At which biaxial strain in the (001) plane does Hf3PbO8 (Immm) have a density of 9.472 g/cm³, within 0.020 g/cm³? To find out, we run r2SCAN calculations in the unnamed code at several settings. Calculations are available only at -3, -2, -1 and 0 %, so the answer has to be chosen from among these settings.

The first run, at 0 %, gives 9.318 g/cm³. As the value we have is too low, we use the fact that stretching a crystal usually lowers its density to decide where to go next. This points to -2 %, for which the calculation gives 9.624 g/cm³. The linear estimate from the last two runs is about -1.0 %, so the next run is at the nearest available setting, -1 %. It gives 9.469 g/cm³. Since this lies within the tolerance of the target value, we stop here, having made three runs in total.